**Search among silver-doped crystals that contain platinum for a crystal with a given change in volume per atom**

Among 9 silver-doped crystals that contain platinum, we look for one with a change in volume per atom of 0.54 % within 0.04 %, calculating candidates one at a time with PBE in the unnamed code. Values of distance to the site's neighbours for all candidates, taken from earlier calculations, are as follows.

```
candidate   crystal structure                                                                defect  mean distance to neighbours (Å)
TiPt                     Pmma                                            Ag-doped, cell of 32 atoms                            2.855
PtIrMo6                  Pm-3                                            Ag-doped, cell of 32 atoms                            2.811
Al3CuPt                  P3m1    Ag-doped, +2% biaxial strain in the (0001) plane, cell of 45 atoms                            2.746
GaHg2PtPb2               R-3m                                            Ag-doped, cell of 24 atoms                            3.021
PtRu5                   P-6m2  Ag-doped, +1.5% biaxial strain in the (0001) plane, cell of 24 atoms                            2.754
Au3Pt5                 I4/mmm                                            Ag-doped, cell of 32 atoms                            2.847
LuScPt2Bi2                R3m                                            Ag-doped, cell of 24 atoms                            2.934
Al2CoPt                P4/mmm                                            Ag-doped, cell of 32 atoms                            2.820
FeNi6Pt                P4/mmm                                            Ag-doped, cell of 32 atoms                            2.611
```

For silver-doped crystals that contain platinum, earlier results indicate that the change in volume per atom is mostly larger where the distance to the site's neighbours is larger. This guides the choice. For the first candidate, Ag-doped LuScPt2Bi2, the change in volume per atom is 1.32 %. A smaller distance to the site's neighbours should lower the result, so Ag-doped Al3CuPt (2.746 Å) is calculated next, giving 0.22 %. Linearly, the last two results point to a distance to the site's neighbours of about 2.801 Å. Among the remaining candidates, Ag-doped PtIrMo6 (2.811 Å) is closest. It gives 0.25 %. Since the result is too low, we turn to a larger distance to the site's neighbours and take Ag-doped TiPt (2.855 Å). It gives 0.51 %. This result is within tolerance of the target, so this is the crystal sought.